## Which pressure brings the maximum zone-centre phonon frequency without LO shift of ZrO2 (P4_2/nmc) to a set value?

At which pressure does the maximum zone-centre phonon frequency without LO shift of ZrO2 (P4_2/nmc) reach 666.2 cm⁻¹, within 4.0 cm⁻¹? You answer this with PBEsol calculations in VASP 6.6.1. You can run the calculation only at 0, 5, 10, 15 and 20 GPa.

You start at 0 GPa and obtain 641.6 cm⁻¹.
The first value is too low, and the setting behind it already lies at the edge of the range. The remaining candidates all lie on one side, and 10 GPa comes next. It yields 685.9 cm⁻¹.
Drawing a straight line through the last two results puts the target near 5.6 GPa. The run at 5 GPa, the nearest setting, gives 664.6 cm⁻¹.
With this result the search is complete.

Here are all the runs so far, listed in the order in which they were done.

```
pressure (GPa)  max. phonon at Γ, no LO shift (cm⁻¹)
0                                              641.6
10                                             685.9
5                                              664.6
```